The aim was to find the strain along [11-20] under uniaxial stress for which YB2 (P6/mmm) has a density of 5.11 g/cm³, to a tolerance of 0.01 g/cm³. Calculations were carried out with MACE-MPA-0 in MACE. Runs are available at -1, 0, +1 and +2 % and at no other settings.

An initial calculation at +1 % returned 5.09 g/cm³.

The current result was too low, and given that stretching a crystal usually lowers its density, the appropriate next setting was -1 %. This run returned 5.16 g/cm³.

The last two results, joined by a straight line, point to about +0.4 %. A calculation at the nearest available setting, 0 %, gave 5.12 g/cm³.

With this value inside the tolerance, the search was concluded.

The following table gathers every run mentioned in this section, arranged in the order in which each was made.

\begin{tabular}{lr}
\hline
strain (\%) & density (g/cm³) \\
\hline
1 & 5.09 \\
-1 & 5.16 \\
0 & 5.12 \\
\hline
\end{tabular}